Worked solution: matching the density of In2SbP (Cm) by choice of share of In replaced by Al

I search for the share of In replaced by Al at which the density of In2SbP (Cm) comes to 5.151 g/cm³, accepting a deviation of 0.080 g/cm³. Each run is a PBE calculation in VASP 6.6.1. For the calculations, I am limited to 0, 25, 50, 75 and 100 %.

A first run at 100 % yields 3.419 g/cm³.

I began with the setting at the end of the range. The value there is too low, so the remaining candidates all lie on one side, and I continue with 75 %, which gives 3.915 g/cm³.

Still not far enough. I move on to 50 % and obtain 4.369 g/cm³.

I draw a straight line through the last two results. It meets the target near 7 %, so I run at 0 %, the closest setting, and get 5.102 g/cm³.

I am now within the tolerance of the target and stop after four runs.